### Finding the share of Zn replaced by Mg at which ZnSiN2 (R3m) reaches a target density

This search varies the share of Zn replaced by Mg for ZnSiN2 (R3m) until its density comes within 0.090 g/cm³ of 4.251 g/cm³. Each run uses PBE+D3(BJ) in the unnamed code. Runs are possible only at 0, 33.3, 66.7 and 100 %.

A run at 66.7 % opens the search with 3.664 g/cm³.

That is too low. One run does not show which way to go, so a second run follows at 33.3 %. It gives 4.237 g/cm³.

The result is close enough to the target of 4.251 g/cm³. The search stops here.